## Which of the crystals of two elements has the minimum direct gap we need

Here is the search for a minimum direct gap of 3.8 eV, within 0.3 eV, among 12 crystals of two elements. The minimum direct gap was calculated for one candidate at a time, with GLLB-SC in GPAW. I should mention that the crystal structures were relaxed beforehand with LDA, not with the method used here. The mean atomic mass of each candidate, which was already available, is shown in the table that follows.

| candidate | structure | mean atomic mass (u) |
|---|---|---|
| SiSn | R-3m | 73.40 |
| HfO2 | P4_2/mnm | 70.16 |
| SiO2 | rutile | 20.03 |
| ZrO2 | P4_2/nmc | 41.07 |
| Ta2O5 | I4/mmm | 63.13 |
| K2Te | P6_3/mmc | 68.60 |
| MgF2 | rutile | 20.77 |
| Ta2O5 | Pmm2 | 63.13 |
| SnO2 | Fd-3m | 50.24 |
| InP | zinc blende | 72.90 |
| TiO2 | rutile | 26.62 |
| SiO2 | P3_121 | 20.03 |

Within crystals of two elements, earlier results point to a smaller minimum direct gap for those with a higher mean atomic mass in most cases, so I used that as a guide.

First up was SiSn, at 1.0 eV. Being below the target, this pointed towards a lower mean atomic mass, so I took SnO2 next, with a mean atomic mass of 50.24 u, and got 4.9 eV. Being above the target, this pointed towards a higher mean atomic mass, so I took Ta2O5 (I4/mmm) next, with a mean atomic mass of 63.13 u, and got 3.8 eV. This crystal fits the target, so no further candidates needed checking.